### Finding the biaxial strain in the (0001) plane at which NiAs (NiAs type) reaches a set maximum zone-centre phonon frequency without LO shift

The maximum zone-centre phonon frequency without LO shift of NiAs (NiAs type) should reach 199.40 cm⁻¹ within 0.80 cm⁻¹. The biaxial strain in the (0001) plane is varied to find the point. Method: CHGNet 0.3.0, program: the chgnet package. The available settings are 0, +0.75, +1.5 and +2.25 %. No others can be run.

The first run is at 0 %. It gives 194.02 cm⁻¹.

An extreme setting was used for the first run. The value it gave was too low. The search can only move one way from there. +1.5 % came next. It gave 201.48 cm⁻¹.

The last two points on a straight line give about +1.08 % for the target. The run goes to +0.75 %, the nearest option, and gives 199.48 cm⁻¹.

This is within the tolerance. The search ends here.